# The mean nearest-neighbour distance of crystals that contain zinc: a search for a target value

Which crystal should we pick? The candidates are 9 crystals that contain zinc. The goal is a mean nearest-neighbour distance of 3.06 Å, within 0.02 Å. We compute the mean nearest-neighbour distance of each candidate separately, with PET-OMat-S in UPET.

The table below lists the mean atomic mass of each candidate. These values are already known.

```
candidate           mean atomic mass (u)
Zn2TeSe (Pm)                          84
Mn3ZnAl5Cu3 (P4mm)                    46
Zn5Hg2Te6S (R3m)                     109
ZnGaInTe4 (I-4)                      109
GdZn2AgPt2 (Imm2)                    131
Y2ZnPt (P4/mmm)                      110
CaZnCd2F8 (Immm)                      40
Zn3Te2Se (C222)                       88
K4ZnBi2 (C222_1)                      91
```

In earlier results for crystals that contain zinc, mean atomic mass and mean nearest-neighbour distance mostly rise together. So we pick candidates by their mean atomic mass.

We start with Zn2TeSe. The result is 2.54 Å. With the result below the target, the search moved to Y2ZnPt, whose mean atomic mass is higher at 110 u, and obtained 3.05 Å. This crystal is the one we were looking for.